For 11 crystals of space group P4mm, the Young's modulus is computed candidate by candidate with PET-OMat-S in UPET until one reaches 50.09 GPa within 9.00 GPa. Previously calculated mean nearest-neighbour distances for all candidates are as follows.

```
candidate,mean nearest-neighbour distance (Å)
Ba2HfTiO6,2.160
AlCoCu2,2.454
NbCr2MoN2,2.052
Ti5Al10Rh,2.752
Ta2CuRu,2.669
Al3NiCuRh,2.547
SrCaAl7Ge,2.769
Ba2Pd4Bi3P,2.842
Hf2Si2PI,2.696
CrAlInCu,2.658
NbW2Mo,2.768
```

Candidates are ordered using a trend found earlier for crystals of space group P4mm, in which a larger mean nearest-neighbour distance mostly goes with a lower Young's modulus.

Starting with NbCr2MoN2, the Young's modulus is 357.81 GPa. Since the result is too high, the next candidate has a larger mean nearest-neighbour distance. Ba2Pd4Bi3P, with 2.842 Å, gives 52.81 GPa. This crystal meets the criterion. The search ends after two runs.